We sought the pressure at which the mean nearest-neighbour distance of Si2Ge3Sn (P3m1) reaches 2.4313 Å, within 0.0020 Å, using PBE calculations in GPAW. Calculations are available only at 0, 1, 2 and 3 GPa.

At 0 GPa, the first calculation gave 2.4646 Å. So far the result is too high. It is known that pressure usually brings the atoms closer together. The search therefore moves to 1 GPa. There the value is 2.4527 Å. The last two runs define a straight line that meets the target at roughly 2.8 GPa. The nearest setting we could use was 3 GPa, and it gave 2.4311 Å. This lies within the tolerance of the target value. No further runs are needed.